## Finding the pressure that sets the band gap of CO2 (rutile)

Here the pressure is varied until the band gap of CO2 (rutile) lies within 0.02 eV of 10.66 eV. Every run uses evGW0@PBEsol and the program VASP. It should be borne in mind that the atomic positions and cell shapes come from a prior relaxation with HSE06+D3. We are restricted to the settings 0, 1, 2 and 4 GPa, since runs are possible at these and at no others.

A first calculation at 0 GPa yields 10.98 eV. The opening run, at an extreme setting, gave too high a value. That leaves settings on a single side. Next is 1 GPa, with a result of 10.83 eV. A linear estimate from the last two runs puts the target at roughly 2.1 GPa. The nearest setting we can use is 2 GPa, and there the result is 10.73 eV. Not far enough yet, although the direction is right. A run further on, at 4 GPa, returns 10.61 eV. Between 2 GPa and 4 GPa there are no further settings, and although their results straddle 10.66 eV, neither is close enough. We report 4 GPa as the closest, at 10.61 eV. Drawing a straight line between the two results, the target would be met at about 3.2 GPa.

The table that follows lists each run in turn, in the order in which it was made.

```
pressure (GPa),band gap (eV)
0,10.98
1,10.83
2,10.73
4,10.61
```